Which of 12 crystals of space group P4/mmm has a mean nearest-neighbour distance of 2.66 Å, within 0.03 Å? To find out, the mean nearest-neighbour distance is calculated with r2SCAN in VASP 6.6.1, one candidate at a time.

The following table gives the known mean atomic mass for every candidate.

| candidate | mean atomic mass (u) |
|---|---|
| FePt | 125 |
| HfNiSi2 | 73 |
| Ge2Sn2TeSe3 | 93 |
| Mn3GaCo4 | 59 |
| Cs2CaV4O12 | 37 |
| Lu2Ga8Cu | 88 |
| Sr2NbRuO6 | 47 |
| Ba2ZnCuO4 | 58 |
| Na2TiMoO6 | 29 |
| TiNbPb2O6 | 65 |
| Al2SbP | 52 |
| Pt4SiGe | 147 |

For crystals of space group P4/mmm, previous calculations show that those with a higher mean atomic mass usually also have a larger mean nearest-neighbour distance, and the search makes use of this trend.

The calculation begins with Lu2Ga8Cu and returns 2.72 Å. The value lies above the target. A lower mean atomic mass is needed, and HfNiSi2, with 73 u, gives 2.69 Å. The result sits close enough to the target to settle the matter, and the search ends with this crystal after two runs.